We look for the volume per atom at which CsI (rock salt) has a pressure of −0.1 GPa, within 0.2 GPa. All runs use PBEsol in VASP 6.6.1. The available settings are limited to 31.722, 37.139, 55.69, 59.551 and 64.712 Å³.

The first run, at 37.139 Å³, gives 12.1 GPa. So far the result is too high, and a smaller volume means a higher pressure. The search therefore moves to 55.69 Å³, giving 0.0 GPa. The target, −0.1 GPa, is met within tolerance. Search complete.